In this example we had 10 crystals that contain sulfur and wanted to find one with a band gap of 4.92 eV, within 0.10 eV. We calculated the band gap with G0W0@PBEsol in VASP, one candidate at a time. All structures had been relaxed with PBEsol before we ran the calculations described here.

To guide the search, we used the mean atomic mass, which was already known for all candidates. The table below gives it.

```
candidate  structure  mean atomic mass (u)
Hf2SN2          Immm                  83.4
ZnS         wurtzite                  48.7
Pb2SeSO6          Pm                  62.1
Zn3CdS4        P-43m                  54.6
KBiS2           R-3m                  78.0
BeS         wurtzite                  20.5
BaAg2S2        P-3m1                  83.4
MgZn2S3         P3m1                  41.9
CdZnS2         P-4m2                  60.5
BaCSNCl       P2_1/m                  46.2
```

We used a trend seen in earlier results for crystals that contain sulfur: those with a higher mean atomic mass mostly had a smaller band gap. This guided which candidate we picked. We started with BaAg2S2. Its band gap was 1.59 eV. The result was below the target. We therefore picked MgZn2S3, with a lower mean atomic mass of 41.9 u, and got 3.52 eV. Too low. We moved to a crystal with a lower mean atomic mass and chose BeS, at 20.5 u. Its result was 4.98 eV. Since this matched the target of 4.92 eV closely enough, we had found the crystal we wanted.